# The shortest interatomic distance of C (diamond) versus the isotropic strain, and where it meets the target

To find the isotropic strain at which the shortest interatomic distance of C (diamond) comes to 1.582 Å (within 0.002 Å), I ran PBE calculations in the unnamed code. As for the grid, it covers -3, -2, -1, -0.5, 0, +1, +1.5, +2, +2.5 and +3 % and nothing in between, since no other settings could be run.

Starting at 0 %, the result is 1.547 Å. The value so far is too low. Since stretching the lattice lengthens the bonds, the next setting to try is +2.5 %, which gave 1.585 Å. The runs at 0 % and +2.5 % fall on either side of the target. Going to +1.5 %, between the two, gives 1.570 Å. Since +1.5 % and +2.5 % bracket the target, I tried +2 %, which lies between them, and got 1.577 Å. In the end no available setting works. The target, 1.582 Å, lies between the results of the neighbouring settings +2 % and +2.5 %, and both fall outside the tolerance. +2.5 % is closest, at 1.585 Å, and a straight-line estimate between the two puts the target near +2.31 %.